Calculations with vdW-DF-cx in SIESTA were used to find at which share of Se replaced by Sb the maximum gap near the Fermi level of MoSeS (R3m) came to 0.35 eV, within 0.02 eV. Before these calculations, all structures had been relaxed using PBE+D3(BJ). The available settings were limited to 0, 8.33, 14.29 and 25 %, and no runs were made at other values.

At 0 %, the starting point, the result was 0.69 eV. At the outermost setting, the first run had returned a value above the target. The search continued on the one remaining side with 8.33 %, which gave 0.56 eV. A linear estimate from the last two runs gave about 21.8 %, and the calculation was therefore made at 25 %, the nearest setting, yielding 0.36 eV. This lay within the tolerance, and no further settings were tried.